A search over the biaxial strain in the (001) plane for a target density of ReMoTe2S2 (Imm2)

Using VASP at the r2SCAN level, I search for the biaxial strain in the (001) plane that brings the density of ReMoTe2S2 (Imm2) to 7.559 g/cm³, with a tolerance of 0.020 g/cm³. Calculations were feasible at -1.2, 0, +1.2 and +2.4 % and at no other setting.

I begin at 0 %, where I find 7.505 g/cm³. At this point my result was too low. It is known that stretching a crystal usually lowers its density, so the next setting I chose was -1.2 %, and it yielded 7.595 g/cm³. No setting met the target. The target of 7.559 g/cm³ lies between the results for -1.2 % and 0 %, which are neighbouring settings, but neither result is within the tolerance. The closest is -1.2 %, with 7.595 g/cm³. A linear interpolation between the two suggests the target would be reached at about -0.7 %.